Among 11 crystals that contain phosphorus, the one with a Debye temperature of 278.74 K, within 9.00 K, is sought. The Debye temperature is calculated for one candidate at a time with MACE-MPA-0+D3(BJ) in MACE 0.3.16. The mean atomic mass of each candidate is already known and is listed in the following table.

```json
[
  {"candidate": "Be2SiGeAsP3", "structure": "P1", "mean atomic mass (u)": 36},
  {"candidate": "Be2SiGeAs3P", "structure": "P1", "mean atomic mass (u)": 47},
  {"candidate": "Al2AsPO8", "structure": "I-4", "mean atomic mass (u)": 24},
  {"candidate": "BaHfP2O8", "structure": "P-3m1", "mean atomic mass (u)": 42},
  {"candidate": "In6SbAs4P", "structure": "Cm", "mean atomic mass (u)": 95},
  {"candidate": "AlIn5P2N4", "structure": "Cm", "mean atomic mass (u)": 60},
  {"candidate": "Al5InP6", "structure": "P31m", "mean atomic mass (u)": 36},
  {"candidate": "TaPO4", "structure": "Cmmm", "mean atomic mass (u)": 46},
  {"candidate": "GaIn3AsP3", "structure": "Pm", "mean atomic mass (u)": 73},
  {"candidate": "Al2GaIn4P7", "structure": "R3m", "mean atomic mass (u)": 57},
  {"candidate": "Al4Ga2SbAs3P2", "structure": "P1", "mean atomic mass (u)": 55}
]
```

Candidates were chosen with reference to earlier results for crystals that contain phosphorus, which show that a higher mean atomic mass mostly goes with a lower Debye temperature.

The search is started with Al2AsPO8, which gives 362.95 K. A crystal with a higher mean atomic mass is required because the result lies above the target. BaHfP2O8, with a mean atomic mass of 42 u, is calculated next and gives 387.89 K. For BaHfP2O8, the deviation from the target increased rather than decreased, indicating that the mean atomic mass does not fully account for the result. The search proceeds nonetheless. Since the value is too high, the search moves to a higher mean atomic mass. For AlIn5P2N4, with 60 u, 315.86 K is obtained. A straight line through the last two results places the target at a mean atomic mass of about 69 u. Of the remaining candidates, GaIn3AsP3 (73 u) comes closest and gives 276.78 K. This is within the tolerance of the target, 278.74 K, and this crystal is therefore identified as the one sought. The search ended after four runs.